The aim is a density of 16.143 g/cm³ (tolerance 0.030 g/cm³) for CoIr (R-3m), to be reached by adjusting the biaxial strain in the (0001) plane. All runs are carried out with Quantum ESPRESSO 7.5 at the PBE level. Calculations are available only at the settings -2.25, -1.5, -0.75 and 0 %.

A first calculation is made at -2.25 %, with the result 16.706 g/cm³.

The current value being too high, the next setting is taken on the side indicated by the fact that stretching a crystal usually lowers its density. At -0.75 %, 16.324 g/cm³ is found.

The last two runs, joined by a straight line, put the target at roughly -0.04 %. The run is made at 0 %, the nearest available setting, and gives 16.140 g/cm³.

The tolerance is met, and no further runs are needed. In all, three runs were made.